## Crystals that contain lithium screened for a target maximum zone-centre phonon frequency without LO shift

Target: maximum zone-centre phonon frequency without LO shift of 586 cm⁻¹, within 10 cm⁻¹, among 9 crystals that contain lithium. Method PBE, program VASP, one candidate per run.

For reference, the bulk modulus of each candidate, known from previous calculations, is tabulated here.

| candidate | bulk modulus (GPa) |
|---|---|
| LiCd2Ru (Heusler) | 86.49 |
| LiInTe2 (R3m) | 21.48 |
| Li2PbAsN (P4/mmm) | 60.33 |
| KLiTa2O6 (Pmm2) | 149.72 |
| Li2AgF3 (P6_3/mcm) | 57.14 |
| Li2CdPt (F-43m) | 66.35 |
| Li3AgO3 (P4_2/mnm) | 73.83 |
| Na2LiSbI6 (P4/m) | 13.01 |
| LiMgSb (half-Heusler) | 39.49 |

For crystals that contain lithium, a higher bulk modulus has mostly been found together with a higher maximum zone-centre phonon frequency without LO shift in earlier results. The next candidate was selected on this basis. The first candidate is Li2AgF3. Its maximum zone-centre phonon frequency without LO shift comes out as 489 cm⁻¹. Too low. Next is Li3AgO3, whose bulk modulus is higher (73.83 GPa). Result: 586 cm⁻¹. This crystal is the one sought, and the search ends here.